Finding the biaxial strain in the (0001) plane that gives SiC (P3m1) a chosen density

At which biaxial strain in the (0001) plane does the density of SiC (P3m1) reach 3.18 g/cm³, within 0.01 g/cm³? This section answers the question with PBEsol calculations in Quantum ESPRESSO. Keep in mind that the settings are fixed in advance. Only -1.5, -0.75, 0, +0.75 and +1.5 % can be used.

We start at 0 %. This gives 3.10 g/cm³. To correct a value that is too low, we use the fact that stretching a crystal usually lowers its density. This leads to −1.5 %, and the run gives 3.19 g/cm³.

With this result close enough to 3.18 g/cm³, the search ends after two runs. Between the runs, an interpolation gives about −1.333 % as the point where the value equals 3.18 g/cm³ exactly.